The search determines the biaxial strain in the (001) plane at which the band gap of ZrHfO4 (P-4m2) reaches 4.37 eV to within 0.02 eV, using PBE calculations in CP2K. Results are available solely for -1.5, -0.75, 0, +0.75 and +1.5 %.

Run one, at 0 %, gives 4.27 eV. The value is too low, and one run does not show which way to go, so +0.75 % is tried next: 4.12 eV. A linear estimate places the target at about -0.50 %. The run at the nearest setting, -0.75 %, yields 4.32 eV. The last step went the right way but not far enough, so -1.5 % is next, giving 4.38 eV. The result matches the target of 4.37 eV within the tolerance, so the search ends after four runs. The exact target of 4.37 eV corresponds, by interpolation, to about -1.375 %.